**Determination of the biaxial strain in the (0001) plane at which MnFe2 (CdI2 type) attains a target in-plane stress**

The question addressed was at which biaxial strain in the (0001) plane the in-plane stress of MnFe2 (CdI2 type) attains −3.48 GPa, within 0.70 GPa. It was answered by PBE calculations performed with GPAW. No runs can be carried out except at -1.5, -0.75, +0.75 and +1.5 %.

Initially, +0.75 % was used, and 3.30 GPa was obtained. A value that is too high has been obtained up to this point. Since more stretching needs more tensile stress, the setting −0.75 % is selected next, and the result is −3.45 GPa. The tolerance is met, and the search is concluded with two runs in total.